A target Grüneisen parameter and where to find it among crystals that contain vanadium

The task is to find, among 14 crystals that contain vanadium, one with a Grüneisen parameter of 0.785 (within 0.050). Candidates are calculated one by one using r2SCAN in VASP. Here is the formation energy of each candidate, from earlier calculations.

```
candidate	structure	formation energy (eV/atom)
VPt	Pmma	-0.605
V2Sn	I4/mmm	-0.088
VGaO4	Cmcm	-2.356
VAlO4	Cmcm	-2.877
ScVO4	Cmcm	-3.155
VMo3	Fm-3m	-0.106
VMo	Cmmm	-0.105
V2In	I4/mmm	-0.013
VAl	Cmmm	-0.289
VInO4	Cmcm	-2.306
VGa	P4/mmm	-0.255
V2Ga	I4/mmm	-0.247
V2Al	I4/mmm	-0.228
VCr	CsCl type	0.055
```

We can use a trend seen before in crystals that contain vanadium: a higher formation energy mostly comes with a larger Grüneisen parameter. It points to the next candidate.

1. The first candidate is ScVO4. Its Grüneisen parameter comes out at 0.551.
2. That is below the target. A crystal with a higher formation energy should help, so VAlO4 (-2.877 eV/atom) is next, giving 0.746.

VAlO4 meets the target with 0.746, after two runs.